The aim is the biaxial strain in the (001) plane giving BaHf2PbO6 (P4/mmm) a mean nearest-neighbour distance of 2.2595 Å, within 0.0030 Å, found by PBE calculations in the unnamed plane-wave code. The runs are restricted to -2.4, -1.6, -0.8 and 0 %.

Run one, at 0 %, gives 2.2661 Å. With the current value too high, the search moves to −1.6 %, because stretching a crystal usually moves its atoms apart. This setting gives 2.2406 Å.

As −1.6 % and 0 % bracket the target, the intermediate setting −0.8 % is chosen, with 2.2534 Å. The search finds no suitable setting. Results for −0.8 % and 0 %, which are neighbours, bracket 2.2595 Å without either falling within the tolerance. Interpolating linearly between them gives about −0.42 %, while the closest actual setting is −0.8 %, at 2.2534 Å.